Worked example: which of the crystals that contain bromine has the wanted Debye temperature

Problem: which of 11 crystals that contain bromine has a Debye temperature of 174 K, within 4 K? We calculate the Debye temperature one candidate at a time, with MACE-MPA-0 in MACE. For all candidates, the mean atomic mass is known in advance. The values are as follows.

```
candidate     structure  mean atomic mass (u)
Rb2SnBr6          Fm-3m                 85.45
CaCdAsBr          P-6m2                 76.83
Co2BrN             P3m1                 52.94
RbPb2AsBr2        P-6m2                122.43
Cs4GePb3Br12      Im-3m                109.24
Cs3RbPb4Br12         Pm                113.59
K2BrCl           P4/mmm                 48.39
CsRb5Br2O2       I4/mmm                 75.21
Ca2SnPBr3        P4/mmm                 67.08
La2Te2BrCl       Pmc2_1                108.06
Cs3Rb3Br2O2        Fmmm                 84.69
```

Earlier results give us a guide for crystals that contain bromine. In them, the mean atomic mass and the Debye temperature mostly move in opposite directions. So a higher mean atomic mass points to a lower Debye temperature. The search begins with Rb2SnBr6, which gives 114 K. We are below the target. We therefore move to a lower mean atomic mass. The candidate Co2BrN has 52.94 u and gives 287 K. A straight line through the last two results puts the target at a mean atomic mass of about 74.17 u. Of the remaining crystals, CsRb5Br2O2 comes nearest, with 75.21 u. It gives 177 K. The tolerance is met. We have found the crystal after three runs.